**Screening crystals that contain gallium for a target formation energy**

We searched among 15 crystals that contain gallium for one with a formation energy of -1.20 eV/atom, within 0.05 eV/atom, calculating the formation energy with PET-OMat-S+D3(BJ) in UPET 0.3.1 for one candidate at a time. The mean atomic mass of each candidate is already known and is listed in the following table.

| candidate | mean atomic mass (u) |
|---|---|
| GaIn3Sb3As (Aem2) | 106.8 |
| AlGa3Ag4Te4Se4 (C2) | 93.4 |
| Ga5As4P (Cm) | 67.9 |
| GaInTe2 (P-3m1) | 109.9 |
| Ga3InTeSe3 (P3m1) | 86.1 |
| GaIn2Sb3 (Cc) | 110.8 |
| AlGaInSb3 (Cm) | 96.1 |
| Al3Ga2InAs6 (Pm) | 65.4 |
| GaBiTe2Se (R3m) | 122.6 |
| Y4AlGaN6 (R3) | 44.7 |
| ScAlGaN3 (Imm2) | 30.6 |
| Ga3InN4 (P3m1) | 47.5 |
| ZnAlGaSe4 (I-4) | 68.3 |
| AlGaInSe2S (Cm) | 66.9 |
| GaN (zinc blende) | 41.9 |

Among crystals that contain gallium, earlier results indicate that a higher mean atomic mass is mostly accompanied by a higher formation energy. This relation was used to select the next candidate.

We began with AlGaInSb3, for which the calculation yields -0.04 eV/atom. This is above the target, so we turned to a crystal with a lower mean atomic mass, namely ScAlGaN3 (30.6 u), which gives -1.18 eV/atom. This candidate is accordingly the crystal in question, which brought the search to an end.